**A search among crystals of space group Cc for a chosen formation energy**

I sought, among 12 crystals of space group Cc, a crystal with a formation energy of -0.3464 eV/atom within 0.0500 eV/atom. The formation energy was computed with PBEsol in the unnamed code, one candidate at a time. The following table shows the mean atomic mass for each candidate, known in advance.

<table>
<tr><th>candidate</th><th>mean atomic mass (u)</th></tr>
<tr><td>Ca2MgSe3</td><td>56.90</td></tr>
<tr><td>VCuAsO6</td><td>31.71</td></tr>
<tr><td>ZrSiN2O</td><td>32.66</td></tr>
<tr><td>MgZnSeS</td><td>50.18</td></tr>
<tr><td>InCuSeS</td><td>72.35</td></tr>
<tr><td>ZnCd3HgSe5</td><td>99.81</td></tr>
<tr><td>TiGeP2O</td><td>39.69</td></tr>
<tr><td>AlGaInN3</td><td>42.26</td></tr>
<tr><td>CdAg2SnTe3S</td><td>107.71</td></tr>
<tr><td>Ca2MgTe3</td><td>81.21</td></tr>
<tr><td>ZnBeCdTe3</td><td>94.93</td></tr>
<tr><td>PdPt3Si4</td><td>100.50</td></tr>
</table>

My choice is guided by earlier results for crystals of space group Cc, in which those with a higher mean atomic mass mostly also show a higher formation energy. The search starts with VCuAsO6. Its formation energy is -1.4615 eV/atom. The result is below the target. Moving to a higher mean atomic mass, I took ZnBeCdTe3, at 94.93 u, which gives -0.3563 eV/atom. That matches the target of -0.3464 eV/atom, and the search among the crystals is complete.